The aim is a lattice parameter c of 8.69 Å (tolerance 0.03 Å) for In2Se2S (P3m1), to be reached by varying the pressure. Calculations use PBE+D4 in CP2K 2026.2. No setting other than 0, 1.5, 3 and 6 GPa can be sampled.

A first calculation at 0 GPa returns 9.26 Å. 1.5 GPa is chosen next because the value is too high and pressure usually shortens the lattice parameters. This run gives 9.06 Å. The last two results, joined by a straight line, meet the target at roughly 4.3 GPa. At 3 GPa, the nearest setting, the calculation yields 8.85 Å. The change was in the right direction but too small. Moving further, to 6 GPa, yields 8.68 Å. With 8.68 Å at 6 GPa, the target is reached. In total, four runs were needed.